At what pressure does the maximum atomic spin moment of MnCd4Se5 (R3m) come to 4.153 μB, within 0.004 μB? This is answered by calculations with PBEsol, carried out in Quantum ESPRESSO 7.5. The data set contains runs for 0, 1, 2 and 4 GPa, and for no other settings.

The first run, at 0 GPa, gives 4.174 μB. The search started at one end of the available settings. That first value is too high, so the remaining candidates all lie on one side, and 1 GPa comes next. Its result is 4.151 μB. This meets the target of 4.153 μB within the tolerance. The search took two runs in total. An interpolation between the runs puts the setting for exactly 4.153 μB at about 0.91 GPa.